Searching crystals of space group P-62m for a target density

This search goes through 10 crystals of space group P-62m one at a time, calculating the density with PBEsol in the unnamed plane-wave code, until one reaches 2.45 g/cm³ within 0.40 g/cm³. Known values of the mean atomic mass for the candidates are as follows.

| candidate | mean atomic mass (u) |
|---|---|
| NiRu2 | 86.9 |
| Ca2H3NO6 | 16.1 |
| TaMo2N3 | 69.1 |
| LaCdIr | 147.8 |
| CoSb6Te2 | 116.1 |
| K5AgS3 | 44.4 |
| HfO | 97.2 |
| GaFe6Ge2 | 61.1 |
| ScTa5 | 158.3 |
| Ti5Ta | 70.0 |

Going by earlier results for crystals of space group P-62m, candidates with a higher mean atomic mass should mostly have a higher density, so the choice is made on that basis.

1. For GaFe6Ge2, the first candidate, the density is 8.56 g/cm³.
2. Above the target, hence a lower mean atomic mass: Ca2H3NO6, with 16.1 u, gives 2.81 g/cm³.

This is the crystal sought, so the search ends here.